The aim is to find the shear strain between [110] and [001] that brings the minimum direct gap of SnO2 (Pa-3) to 2.646 eV, within 0.005 eV. This is done by a sequence of calculations with G0W0@r2SCAN in VASP 6.6.1. Prior to these calculations, the structures had been relaxed with HSE06. The settings open to calculation are restricted to 0, +1.12, +2.25 and +3.38 %.

The search is begun at 0 %, where 2.748 eV is obtained.
A value that is too high was obtained in the first run, which used the end point of the range of settings. The remaining settings all lie on one side of it, and +2.25 % is taken next. It gives 2.677 eV.
A linear estimate from the last two runs places the target at about +3.2 %. The run is therefore made at +3.38 %, the nearest available setting, and yields 2.643 eV.
Since this falls within the tolerance, the search is complete, three runs having been made.

All runs described in the preceding paragraphs are collected in the following table, in the order in which they were performed.

\begin{tabular}{lr}
\hline
strain (\%) & minimum direct gap (eV) \\
\hline
0 & 2.748 \\
2.25 & 2.677 \\
3.38 & 2.643 \\
\hline
\end{tabular}